This search targets a mean nearest-neighbour distance of 2.1890 Å (within 0.0030 Å) for TaWC2 (R-3m), varying the biaxial strain in the (10-10) plane. All runs use PBE in VASP. Runs can be performed at -4.5, -3, -1.5 and 0 %, but not at any intermediate setting.

We start at 0 %, which gives 2.2092 Å. The value we have is too high, and stretching a crystal usually moves its atoms apart. This places the next run at -1.5 %, which returns 2.1901 Å. That result meets the target of 2.1890 Å within the tolerance, and we stop after two runs.